Screening crystals that contain gallium for a target shear modulus

Among 14 crystals that contain gallium, a crystal is sought whose shear modulus equals 26.11 GPa to within 2.00 GPa. Candidates are calculated one after the other with PBE in the unnamed code. The following table lists the mean nearest-neighbour distance of the candidates, taken from earlier calculations.

\begin{tabular}{lr}
\hline
candidate & mean nearest-neighbour distance (Å) \\
\hline
AlGa4As5 (I-4m2) & 2.4850 \\
Ga2S3 (R-3c) & 2.4152 \\
Al2Ga2Sb3As (Fmm2) & 2.5784 \\
GaIn4As5 (I-4m2) & 2.6295 \\
Al2GaAs2P (Cm) & 2.4204 \\
Ti2GaNi2P (R3m) & 2.3861 \\
Al2Ga3As4P (R3m) & 2.4505 \\
Y3GaO6 (R3) & 2.1142 \\
AlGa2In3As3P3 (P31c) & 2.5034 \\
Sc3GaN4 (I4/mmm) & 2.2176 \\
AlGaInN3 (Cm) & 1.9588 \\
AlGa3SbAs2P (Cm) & 2.4715 \\
GaInP2 (R3m) & 2.4338 \\
GaAlAs2 (P-4m2) & 2.4817 \\
\hline
\end{tabular}

Among crystals that contain gallium, a larger mean nearest-neighbour distance has mostly gone with a lower shear modulus in earlier results, and the search makes use of this.

The first crystal calculated is AlGa3SbAs2P, with the result 38.50 GPa. Since the value is too high, a candidate with a larger mean nearest-neighbour distance follows, namely Al2Ga2Sb3As with 2.5784 Å. The calculation gives 31.31 GPa. The result lies above the target. Moving to a larger mean nearest-neighbour distance, the next candidate is GaIn4As5, at 2.6295 Å, and it gives 26.99 GPa. This crystal is the one looked for, and no further candidates need to be examined.